We seek a crystal with an effective electron mass of 0.250 mₑ, within 0.020 mₑ, among 10 crystals of three elements. Each candidate is calculated in turn with PBE, using the unnamed code. For each candidate, earlier calculations provide the minimum direct gap. They are summarised below.

```
candidate                  minimum direct gap (eV)
CaZrO3 (cubic perovskite)                      3.6
TiSn3S8 (R-3m)                                 0.6
TiWO5 (Pmn2_1)                                 1.9
Ba3In2O6 (I4/mmm)                              1.4
Ga5In3N8 (P3m1)                                0.3
Y3GaN4 (P-43m)                                 0.4
NaSnP (P6_3mc)                                 1.0
CaMgGe (half-Heusler)                          1.2
Sc3Ga2N5 (C2/m)                                1.5
AuBiS2 (P-6m2)                                 1.6
```

Earlier work on crystals of three elements links the minimum direct gap to the effective electron mass. Where the minimum direct gap is larger, the effective electron mass is mostly larger as well. This guides the selection.

1. The calculation begins with NaSnP and yields 0.280 mₑ.
2. The target lies below this value. The next crystal should have a smaller minimum direct gap, and TiSn3S8, at 0.6 eV, is chosen. Its result is 0.640 mₑ.
3. For TiSn3S8, the value moved the wrong way. The minimum direct gap alone does not determine the result. Further candidates are examined. Since the result is too high, a candidate with a smaller minimum direct gap is chosen. Ga5In3N8 has a minimum direct gap of 0.3 eV and gives 0.064 mₑ.
4. The last two results define a straight line that meets the target at a minimum direct gap near 0.4 eV. The candidate Y3GaN4, with 0.4 eV, comes closest. The calculation gives 0.263 mₑ.

It meets the target of 0.250 mₑ within the tolerance. The search ends after four runs.